## Matching a target ionisation energy among films with (11-20) faces

Among 14 films with (11-20) faces, a crystal with an ionisation energy of 5.6 eV, within 0.1 eV, was sought. Candidates were calculated one after another with HSE06@PBE in GPAW. Before these calculations, all structures had been relaxed using PBEsol. Before the search, the band gap of each candidate was known from earlier calculations. The values were these.

```
candidate         crystal structure    film  band gap (eV)
MgCdTe2(11-20)                 P3m1  11.4 Å           2.68
AlP(11-20)                 wurtzite  13.5 Å           2.49
MgBeO2(11-20)                  P3m1  13.5 Å           5.00
HfSiC2(11-20)                   R3m   8.2 Å           1.47
MgZnCd2S4(11-20)               P3m1   6.0 Å           3.40
CdSe(11-20)                wurtzite   6.4 Å           2.57
GaP(11-20)                 wurtzite   5.7 Å           1.75
GeSnTeS(11-20)                  R3m   4.1 Å           1.56
Ga2AsP(11-20)                  P3m1   9.8 Å           1.97
NaLiCl2(11-20)                 R-3m   9.4 Å           5.92
Zn2TeSe(11-20)                 P3m1   8.3 Å           2.79
LiGaO2(11-20)                  R-3m   8.7 Å           4.29
AlGa2N3(11-20)                 P3m1   4.7 Å           2.57
MgCdSe2(11-20)                 P3m1   6.4 Å           3.02
```

The choice of candidates followed earlier results for films with (11-20) faces, in which a larger band gap mostly came with a higher ionisation energy.

The first candidate was CdSe(11-20), with an ionisation energy of 6.4 eV.

Since the value was above the target, the search moved to a smaller band gap with HfSiC2(11-20), at 1.47 eV, which gave 4.2 eV.

From the last two results, a straight line gave a band gap of roughly 2.17 eV for the target. Ga2AsP(11-20), with 1.97 eV, was nearest among those left and gave 5.6 eV.

This crystal met the tolerance, and the search stopped after three runs.